**Search among crystals that contain tellurium for a target density**

Among 12 crystals that contain tellurium, one with a density of 7.2 g/cm³, within 0.1 g/cm³, is sought. The density is calculated for one candidate after another with PET-OMat-S in UPET. Values of the mean atomic mass are known for all candidates and are summarised below.

| candidate | structure | mean atomic mass (u) |
|---|---|---|
| ZnCd2Te2S | P3m1 | 96 |
| Ga2Te5 | I4/m | 111 |
| YTe | rock salt | 108 |
| Be4CdTeS4 | R3m | 40 |
| GeSb2Te2Se2 | I-4m2 | 104 |
| Ge2TeS | R-3m | 76 |
| Zn2CdTe3 | P6_3mc | 104 |
| MnZn2NiTe4 | Pmm2 | 94 |
| Cu3PTe4 | I-42m | 92 |
| Ge2BiSbTeSe4 | Cm | 102 |
| Ge8Te4SeS3 | R-3m | 79 |
| LaSmSb2Te2 | P4mm | 131 |

The choice is guided by earlier results for crystals that contain tellurium, in which those with a higher mean atomic mass mostly have a higher density.

Zn2CdTe3 is calculated first and yields 5.5 g/cm³. The result falls short of the target, and a candidate with a higher mean atomic mass is therefore chosen, namely LaSmSb2Te2 (131 u). It yields 7.2 g/cm³. With this result, the search is concluded. This crystal meets the target.